## Mean nearest-neighbour distance among crystals of space group R-3m

This entry searches 13 crystals of space group R-3m for a mean nearest-neighbour distance of 2.451 Å, allowing a deviation of 0.030 Å. Each candidate is calculated separately with PBE in GPAW.

Each candidate is listed below with its mean atomic mass, a quantity already known:

```
candidate   mean atomic mass (u)
BaGaCu2                       84
CuInS2                        61
CoPt                         127
Zr2TiAl                       64
NaYO2                         36
LaAuO2                        92
Al2Cu5Rh                      59
In2AuPtGe2                   128
AgBiS2                        95
Fe4CoNi2                      57
CuPt                         129
NaPF4                         22
LiMnS2                        31
```

Earlier results for crystals of space group R-3m show that those with a higher mean atomic mass mostly have a larger mean nearest-neighbour distance. This guides the choice of candidates.

1. The first candidate is CoPt, for which the mean nearest-neighbour distance comes out as 2.662 Å.
2. This is too high, so a crystal with a lower mean atomic mass is taken next: AgBiS2, whose mean atomic mass is 95 u. It gives 2.812 Å.
3. The result for AgBiS2 moved away from the target, contrary to the rule of thumb. The mean atomic mass is therefore not the only factor, and the search continues. As the result exceeds the target, the next candidate should have a lower mean atomic mass. NaYO2, with 36 u, gives 2.358 Å.
4. On a linear estimate from the two most recent results, the target corresponds to a mean atomic mass near 48 u. The closest remaining candidate is Fe4CoNi2, at 57 u. Its result is 2.437 Å.

Since this result is within the tolerance, the crystal in question is the one looked for.